The aim was to find the biaxial strain in the (001) plane at which the volume per atom of ErNiSb (half-Heusler) reached 20.69 Å³, within 0.04 Å³. This was determined by calculations with PET-OMat-S in UPET. Only the settings -2.25, -1.5, -0.75 and 0 % were open to calculation.

At 0 %, the starting point, the result was 20.92 Å³. It was known that stretching a crystal usually gives it more volume. As the value was too high, −0.75 % was chosen next, and it gave 20.67 Å³. This was within the tolerance, and the search ended.